## Screening crystals of three elements by maximum zone-centre phonon frequency without LO shift

Target: a maximum zone-centre phonon frequency without LO shift of 172.28 cm⁻¹, within 20.00 cm⁻¹. Candidates: 10 crystals of three elements. Method: PET-OMat-S in UPET, one calculation per candidate.

Earlier calculations already give the bulk modulus of each candidate:

| candidate | bulk modulus (GPa) |
|---|---|
| Mn3Fe8Co (R32) | 175.2 |
| MnRu3Ge4 (R3) | 147.3 |
| TaGaC2 (P6_3mc) | 151.9 |
| HfSi2C3 (P3m1) | 172.4 |
| AuPd5Sn2 (Amm2) | 138.1 |
| Ta3NiSi4 (Pm) | 176.4 |
| NiCu6Pt (Fm-3m) | 157.1 |
| TiTaCu2 (Pmmm) | 139.8 |
| CoCuPt2 (R3m) | 199.4 |
| Ge4SnPb (P3m1) | 44.0 |

Earlier results for crystals of three elements show that those with a higher bulk modulus mostly have a higher maximum zone-centre phonon frequency without LO shift, which helps guide the choice. The search opens with Ta3NiSi4, and the result is 455.46 cm⁻¹. Too high, so the next pick has a lower bulk modulus. That is AuPd5Sn2, at 138.1 GPa, and it comes out at 182.40 cm⁻¹. This is the crystal we were looking for, found after two runs.